This search looks for the strain along [100] under uniaxial stress that gives Si2N2O (Cmc2_1) a minimum direct gap of 5.391 eV, within 0.020 eV. All runs use PBEsol in GPAW. The structures used here come from an earlier relaxation with LDA. Runs can only be done at the following settings: -2.4, -1.2, 0, +1.2 and +2.4 %.

At -2.4 %, the first calculation gives 5.422 eV. With the first run at one end of the range and its value too high, the remaining choices all lie on one side. Running 0 % gives 5.244 eV. Since the target falls between -2.4 % and 0 %, the next run is at -1.2 %, in between. The result is 5.343 eV. No setting hits the target here. -2.4 % and -1.2 % sit next to each other and their results bracket 5.391 eV, yet both miss the tolerance. The nearest one is -2.4 %, at 5.422 eV, and interpolating linearly between them puts the target at roughly -1.9 %.